**Pressure needed for the target density of Ti7NiSi8 (Cm)**

We look for the pressure at which Ti7NiSi8 (Cm) has a density of 4.794 g/cm³, within 0.020 g/cm³. All runs use PET-OMat-S in UPET. The available settings are limited to 0, 4, 8, 12 and 16 GPa.

The first run, at 0 GPa, gives 4.363 g/cm³.
It is known that pressure raises the density. With the value too low, the next setting is 4 GPa, and it gives 4.487 g/cm³.
The last step moved toward the target without reaching it. At 8 GPa, further on, the result is 4.600 g/cm³.
A straight line through the last two runs reaches the target at about 14.9 GPa. The nearest available setting, 16 GPa, gives 4.799 g/cm³.
This is within tolerance of the target, so the search ends.